**Locating the strain along [1-100] under uniaxial stress at which Si2GeSn (P3m1) reaches a target mean nearest-neighbour distance**

For Si2GeSn (P3m1), we search for the strain along [1-100] under uniaxial stress that brings the mean nearest-neighbour distance to 2.4425 Å within 0.0006 Å. Each run is an r2SCAN calculation in the unnamed plane-wave code. We can run the calculation at -2.25, -1.5, -0.75 and 0 %, and at no other setting.

Our starting point is -0.75 %, which gives 2.4503 Å. The result so far is too high, and stretching a crystal usually moves its atoms apart. On that basis the search continues with -2.25 %, which returns 2.4422 Å. This meets the target of 2.4425 Å within the tolerance, so no further runs are needed. If we interpolate between the runs, the setting for exactly 2.4425 Å comes out at about -2.194 %.